# Which of the crystals of space group R-3 reaches the wanted refractive index

Which of 9 crystals of space group R-3 has a refractive index of 2.528, within 0.040? The candidates were calculated one at a time with PBEsol in VASP 6.6.1 to answer this. The following table gathers the minimum direct gap of the candidates, taken from earlier calculations.

```
candidate  minimum direct gap (eV)
HfZnO3                         4.2
LiSbF6                         5.0
NaBiF6                         3.1
Ba2TaBiO6                      2.5
Sr2ScTaO6                      3.6
La2TiPbO6                      2.1
NaSbO3                         2.9
CsNbF6                         5.7
KSbO3                          3.0
```

Since earlier results for crystals of space group R-3 mostly pair a larger minimum direct gap with a lower refractive index, candidates were chosen with this in mind. The search begins with LiSbF6, which gives a refractive index of 1.441. Being too low, the result leads to La2TiPbO6, a candidate with a smaller minimum direct gap of 2.1 eV. Its calculation gives 2.523. This is the crystal the search was looking for, so no further candidates were examined.